### Screening crystals that contain potassium for a set volume per atom

Among 12 crystals that contain potassium, we are looking for one whose volume per atom is 30.72 Å³, to within 1.00 Å³. Each candidate is calculated in turn with PBE in VASP. The mean atomic mass of the candidates is already available and is listed here.

| candidate | structure | mean atomic mass (u) |
|---|---|---|
| K2TiWO6 | R3m | 41 |
| KVCu2Se4 | Ama2 | 67 |
| K2ZrZnSe4 | F-43m | 69 |
| K2Fe5Sn3 | I4/mmm | 71 |
| KLaTaBiO6 | P4mm | 66 |
| K2NaScF6 | P4/mmm | 26 |
| K3I2Br | P-3m1 | 75 |
| KLaTi2O6 | Amm2 | 37 |
| K6ZnS4 | P6_3mc | 39 |
| KBa3Cr8As8 | P-1 | 73 |
| K2WBr5Cl | I4mm | 77 |
| K2HgO2 | I4/mmm | 62 |

For crystals that contain potassium, earlier results point to a simple trend: the mean atomic mass and the volume per atom tend to rise together, so a higher mean atomic mass mostly means a larger volume per atom. That trend guides our choice.

First up is KLaTi2O6. Its volume per atom is 12.33 Å³.

The value lies below the target, so we turn to K2ZrZnSe4, whose mean atomic mass of 69 u is higher. It comes out at 44.70 Å³.

The result is above the target. We therefore move to a lower mean atomic mass and try K2TiWO6 (41 u), which gives 12.72 Å³.

From a straight line through the previous two results, the target should sit at a mean atomic mass near 57 u. The best match left is K2HgO2, whose mean atomic mass is 62 u, and it gives 22.59 Å³.

That is too low, so next we take a crystal with a higher mean atomic mass: KVCu2Se4, whose mean atomic mass is 67 u. It gives 25.72 Å³.

So the search ends without a match. Going by the results so far and the rule that guided the search, the crystal we want should have a mean atomic mass between 67 u and 69 u, but none of the untried candidates falls in that range. The closest result was that of KVCu2Se4, at 25.72 Å³.